### Screening crystals that contain nitrogen by effective hole mass: a guide for beginners

The task is to pick out, from 10 crystals that contain nitrogen, one that has an effective hole mass of 0.264 mₑ within 0.020 mₑ. We calculate the effective hole mass for a single candidate at a time with PBEsol, run in ABINIT. For each candidate we also know the minimum direct gap from previous calculations. These values are collected in the following table.

| candidate | minimum direct gap (eV) |
|---|---|
| ScAlGaN3 (P3m1) | 1.98 |
| AlGa3In2N6 (Cm) | 1.05 |
| Al3InN4 (C2/m) | 1.86 |
| GaAl3N4 (P3m1) | 3.26 |
| GaB4N5 (R3m) | 2.93 |
| AlGaIn2N4 (Pm) | 0.62 |
| GaAl3N4 (Pm) | 3.42 |
| ScGaIn4N6 (C2/m) | 0.48 |
| Al5InN6 (P4/mmm) | 3.43 |
| AlGa2P2N (I-4m2) | 0.63 |

Earlier results for crystals that contain nitrogen show that those with a larger minimum direct gap mostly have a larger effective hole mass as well, and we can use this to guide our choice.

We begin with GaAl3N4 (P3m1), whose effective hole mass comes out as 0.705 mₑ. This is too high, so we next try a crystal with a smaller minimum direct gap: AlGa2P2N, whose minimum direct gap is 0.63 eV. It gives 0.257 mₑ. That is close enough to 0.264 mₑ, which makes this crystal the one we wanted. We needed two runs to find it.